Task: find the biaxial strain in the (0001) plane at which Ga5In2P7 (R3m) has a strain normal to the plane of −0.3 % (tolerance 0.1 %). Calculations are run with PBE in VASP. No settings other than -1.5, -0.75, +0.75 and +1.5 % can be run.

Starting at −0.75 %, a value of 0.3 % is found. Because a crystal that is stretched in a plane usually gets thinner across it, and the value obtained so far is too high, the search was moved to +0.75 %. This run gave −0.3 %. This meets the target of −0.3 % within the tolerance. No further runs were made.